The pressure at which the band gap of SrCaTi2O6 (I-42m) reaches 2.358 eV, within 0.004 eV, was determined by calculations with PBE in CP2K. Before these calculations, the structures were relaxed with PBEsol. Calculations are restricted to the settings 0, 2, 4 and 6 GPa, and no others can be run.

A first run was made at 0 GPa and gave 2.269 eV. Since the first run already used an extreme setting and its value came out too low, the search could only continue in one direction. The next run was made at 2 GPa, which gave 2.302 eV. A straight line through the last two results gives about 5.4 GPa for the target. The nearest available setting is 6 GPa, which gave 2.358 eV. This agrees with the target of 2.358 eV within the tolerance. In total, three runs were made.

The table below gives every run mentioned above, in the sequence in which it was carried out.

| pressure (GPa) | band gap (eV) |
|---|---|
| 0 | 2.269 |
| 2 | 2.302 |
| 6 | 2.358 |